We search for the thickness of a film with (110) faces at which the density of states near the Fermi level of YCu (CsCl type) reaches 0.879 states/eV per atom within 0.020 states/eV per atom, computing each run with LDA in GPAW. Before these calculations, we relax the crystal structures with PBEsol. The setup permits runs at 4.8, 7.3, 9.7 and 12.1 Å. No intermediate or further settings enter the calculation.

Starting at 12.1 Å, we find 0.741 states/eV per atom.

With the first setting at the edge of the range and its value too low, the search has only one direction to go. It proceeds to 9.7 Å, which gives 0.831 states/eV per atom.

The direction is right and the step too small. We run next at 7.3 Å, which yields 0.871 states/eV per atom.

That meets the tolerance, so no further run is needed.